The effective hole mass across crystals that contain chlorine and the search for a target value

The task is to find, among 16 crystals that contain chlorine, a crystal whose effective hole mass is 0.96 mₑ, within 0.08 mₑ. Each candidate is calculated in turn with GLLB-SC as implemented in GPAW 26.7.0. The crystal structures had been relaxed with r2SCAN before these calculations. The table below lists the minimum direct gap of the candidates, as obtained in earlier calculations.

| candidate | structure | minimum direct gap (eV) |
|---|---|---|
| LiCl | rock salt | 10.5 |
| CdCl2 | rutile | 4.6 |
| Cd4P6ICl | C2 | 2.4 |
| SnPbCl2F2 | P4mm | 5.1 |
| MgHCl | P6_3/mmc | 6.7 |
| GeClF | P4/nmm | 4.8 |
| PbHCl | P4/nmm | 3.7 |
| PbBrCl | Cmmm | 4.7 |
| CaCl2 | rutile | 9.6 |
| CuCl | zinc blende | 2.5 |
| PbCl2 | rutile | 5.2 |
| CsCu2Cl3 | Cmcm | 4.6 |
| NaCl | rock salt | 9.5 |
| Na4Br3Cl | Pm-3m | 8.2 |
| Cu4ICl3 | P-43m | 2.3 |
| Ba2NCl | R-3m | 2.8 |

In crystals that contain chlorine, as earlier results show, those with a larger minimum direct gap mostly also have a larger effective hole mass. The search is directed accordingly.

1. The search begins with MgHCl. Its effective hole mass is 1.11 mₑ.
2. The result lies above the target. Moving to a smaller minimum direct gap, we calculate PbCl2 (minimum direct gap 5.2 eV) and find 1.26 mₑ.
3. With PbCl2, the value moves away from the target rather than toward it, showing that the minimum direct gap is not the only factor. The search goes on. With the result above the target, we continue with PbHCl, whose minimum direct gap is smaller at 3.7 eV. It gives 0.48 mₑ.
4. This is too low, so a crystal with a larger minimum direct gap comes next: SnPbCl2F2, whose minimum direct gap is 5.1 eV. It gives 1.21 mₑ.
5. The value exceeds the target, so we turn to a smaller minimum direct gap and calculate CdCl2 (4.6 eV), which yields 1.01 mₑ.

This crystal is therefore the one that was sought, and the search ends after five runs.